Among 11 crystals that contain aluminium, the one with a transverse speed of sound of 2.249 km/s is to be found, to within 0.070 km/s. The candidates are calculated one at a time in UPET 0.3.1 with PET-OMat-S. From earlier calculations, the volume per atom is already available for every candidate. These values are shown below.

```
candidate     structure  volume per atom (Å³)
Al4AsP3           Pm-3m                 16.96
AlIrMo2          P4/mmm                 15.13
TiAlAg2          P4/mmm                 16.94
Al2B3As5            R3m                 17.61
AlGa3P2N2          Cmm2                 15.73
AlHgSbSe            R3m                 30.40
AlGa2As2N          Imm2                 18.69
AlIn4As3P2          R3m                 27.08
Al2Ga4As5N           Pm                 21.03
Al4In4Sb5As3       Pmm2                 30.51
AlIn4Sb4As         Imm2                 33.76
```

Among crystals that contain aluminium, a larger volume per atom has mostly been found together with a lower transverse speed of sound in earlier results. The search is guided by this rule.

The search is started with Al4AsP3. Its transverse speed of sound comes out as 3.712 km/s.

The value is too high. The next candidate is therefore Al4In4Sb5As3, whose volume per atom of 30.51 Å³ is larger, and 2.296 km/s is found for it.

The crystal that was sought has thus been found.